Using Quantum ESPRESSO with PBEsol, a series of runs is made to locate the biaxial strain in the (10-10) plane at which the longitudinal speed of sound of SiC (wurtzite) matches 11.848 km/s to within 0.030 km/s. Only the settings 0, +1.5, +3 and +4.5 % are available for these runs.

Run one is made at 0 % and gives 12.069 km/s. Next is +1.5 %, which gives 11.866 km/s. It was chosen because the first run, at an extreme of the range, gave a value above the target, so only one side of the range was left to search. The target is reached to within tolerance, and the search ends.